The question here is the biaxial strain in the (0001) plane at which Hg2SeS (P3m1) attains a density of 7.835 g/cm³, within 0.010 g/cm³, and it is answered by calculations with Stillinger-Weber in LAMMPS. Runs could be performed at 0, +1, +2 and +3 % and at no other settings.

Starting at 0 %, the value obtained is 8.004 g/cm³. The value so far was too high. Since stretching a crystal usually lowers its density, the next run moved to +2 %, which gave 7.834 g/cm³. That result is within the tolerance, and no further runs were needed. For exactly 7.835 g/cm³, interpolation between the runs suggests about +1.99 %.